### Matching a desired defect formation energy within point defects in crystals that contain hafnium

Among 15 point defects in crystals that contain hafnium, we look for one with a defect formation energy of 11.007 eV within 0.400 eV. The defect formation energy is calculated for one candidate at a time with r2SCAN in VASP.

Earlier calculations provide the maximum shift of a host atom for every candidate. The following table collects these values.

```
candidate,crystal structure,defect,max. shift of a host atom (Å)
ZrHf2TiSi8,C222,"Si vacancy (next to 2 Hf, 9 Si, 1 Ti and 2 Zr), cell of 23 atoms",0.138
Hf2PtIrSi2,Pmc2_1,"Si interstitial, cell of 25 atoms",0.414
HfTi3Ge4,Pmmm,"Ti vacancy (next to 8 Ge and 4 Ti), cell of 31 atoms",0.183
HfIr3,Cu3Au type,"Ir vacancy, cell of 31 atoms",0.049
ZrHfTiGeO8,I-4,"Cu interstitial, cell of 25 atoms",0.371
Hf3TiC4,Pmmm,"Ti vacancy, cell of 31 atoms",0.167
HfNbAlC,P-3m1,"Hf vacancy, cell of 31 atoms",0.091
Hf5Ga3,P6_3/mcm,"Hf vacancy (8-fold site), cell of 31 atoms",0.163
Hf2Ti3CN4,R3m,"N-on-C antisite, cell of 40 atoms",0.026
ZrHf2TiO8,I-42m,"Hf vacancy, cell of 23 atoms",0.814
HfH2,I4/mmm,"Hf interstitial, cell of 25 atoms",1.059
Hf2NbC3,I4/mmm,"Nb-on-Hf antisite, cell of 30 atoms",0.022
Hf5C4N,R-3m,"C interstitial, cell of 31 atoms",0.608
Hf2Ti4C3N3,Cm,"Hf vacancy (next to 2 C and 4 N), cell of 35 atoms",0.142
ZrHf2CN2,P-3m1,"Zr vacancy, cell of 23 atoms",0.098
```

Earlier results are available for point defects in crystals that contain hafnium. They show that the defect formation energy mostly rises with the maximum shift of a host atom, so a larger maximum shift of a host atom points to a higher defect formation energy. This guides the selection. The search starts with the Zr vacancy in ZrHf2CN2, which gives 2.772 eV. Too low a result calls for a larger maximum shift of a host atom. The candidate the C interstitial in Hf5C4N, at 0.608 Å, gives 4.427 eV. Since the value is too low, the Hf interstitial in HfH2 is taken next for its larger maximum shift of a host atom of 1.059 Å. The result is 10.832 eV. The result agrees with the target of 11.007 eV within the tolerance. This crystal is the one looked for.